At what biaxial strain in the (110) plane does the volume per atom of GeSn (zinc blende) come to 28.422 Å³, within 0.060 Å³? This is answered by calculations with PET-MAD-S 1.6, carried out in UPET 0.3.1. Within this data set, results can only be looked up at -2.25, -1.5, -0.75 and 0 %.

A first run is made at 0 %. It gives 29.090 Å³. We know that stretching a crystal usually gives it more volume. With the value so far too high, the next run is placed at -0.75 %. It gives 28.833 Å³.

Drawing a straight line through the last two results puts the target near -1.95 %. The closest setting that can be used is -2.25 %, and it gives 28.272 Å³. A linear estimate from the last two runs gives about -1.85 %. The next run is therefore at -1.5 %, the nearest available setting, and the result is 28.563 Å³. No setting meets the tolerance. The target of 28.422 Å³ lies between the results for -2.25 % and -1.5 %, which are neighbouring settings, but neither result is close enough. The closest is -1.5 %, with 28.563 Å³. A straight line between the two results reaches 28.422 Å³ at about -1.86 %.